Goal: find, among 11 crystals of space group R3m that contain lead, one with an elastic constant C33 of 124.23 GPa (±3.00 GPa). Each candidate is calculated in turn with PET-OMAD-S in UPET. Here are the candidates with their volume per atom, taken from earlier calculations:

| candidate | volume per atom (Å³) |
|---|---|
| SnPbTeSe | 29.73 |
| HgPbAsBr | 35.14 |
| CdPbSbP | 31.43 |
| Si7PbC8 | 11.20 |
| Si6SnPb | 23.62 |
| Li4AlAu2Pb | 16.27 |
| GePbSeS | 23.63 |
| Sn2Pb5Se2S5 | 25.89 |
| Be2Pb2As3P | 22.38 |
| Be2Pb2AsP3 | 21.19 |
| GePb2C2 | 18.36 |

Going by past results for crystals of space group R3m that contain lead, those with a larger volume per atom mostly show a lower elastic constant C33, and the candidate is chosen accordingly. I started with Si7PbC8. Its elastic constant C33 comes out as 464.55 GPa. Since the value is too high, the next candidate is CdPbSbP, whose volume per atom is larger (31.43 Å³). Result: 60.73 GPa. A linear estimate from the last two points gives a volume per atom of about 28.25 Å³. SnPbTeSe (29.73 Å³) is nearest and gives 51.31 GPa. That went against the rule of thumb: SnPbTeSe is further from the target, so more than the volume per atom matters. As the value fell short of the target, Sn2Pb5Se2S5, whose volume per atom is smaller at 25.89 Å³, was calculated next and gave 67.91 GPa. Too low. A smaller volume per atom should help, so the next candidate is Be2Pb2As3P, with a volume per atom of 22.38 Å³. It gives 122.68 GPa. That is the one, so no further candidates need to be checked.